### Worked exercise: finding the biaxial strain in the (0001) plane that gives MnZnO2 (P3m1) a chosen strain normal to the plane

We want the biaxial strain in the (0001) plane at which MnZnO2 (P3m1) has a strain normal to the plane of 1.736 %. A deviation of up to 0.400 % is acceptable. The calculations use PBEsol in VASP 6.6.1. Runs are possible only at the settings -3, -1.5, +1.5 and +3 %.

Step 1: run at +1.5 %. The value is −1.841 %. Physics helps here: a crystal that is stretched in a plane usually gets thinner across it. The current value is too low. So we move to −3 %. Its result is 3.259 %. From the last two points, a straight line predicts the target at roughly −1.7 %. We choose −1.5 %, which is closest. The result is 1.677 %. This lies within the tolerance, so we are done.